Screening crystals that contain chromium for a chosen maximum zone-centre phonon frequency without LO shift

We search 12 crystals that contain chromium for one with a maximum zone-centre phonon frequency without LO shift of 168.63 cm⁻¹, within 20.00 cm⁻¹. Each candidate is calculated separately with PET-OMat-S in UPET 0.3.1. The table lists the bulk modulus of each candidate from earlier calculations.

| candidate | structure | bulk modulus (GPa) |
|---|---|---|
| CrNiGe | P6_3/mmc | 114 |
| TaCrC2 | P4/mmm | 244 |
| Cr2WMoN4 | P3m1 | 287 |
| Hf2CrN3 | P-3m1 | 248 |
| CrFeBAs | Pmn2_1 | 155 |
| TiCrWN3 | P3m1 | 274 |
| CrW7 | C2/m | 283 |
| MnCrTe2 | P4/mmm | 51 |
| CrGa8W | C2/m | 104 |
| CrCdTeSe | R3m | 41 |
| VCrP8 | C2 | 111 |
| MnCr3GaIn | P4mm | 131 |

For crystals that contain chromium, those with a higher bulk modulus mostly have a higher maximum zone-centre phonon frequency without LO shift. We use this to choose the next candidate.

The first candidate is TiCrWN3. Its maximum zone-centre phonon frequency without LO shift comes out as 580.49 cm⁻¹. Above target. MnCrTe2 has a lower bulk modulus, 51 GPa, and gives 163.43 cm⁻¹. This is the crystal we wanted. We stop here.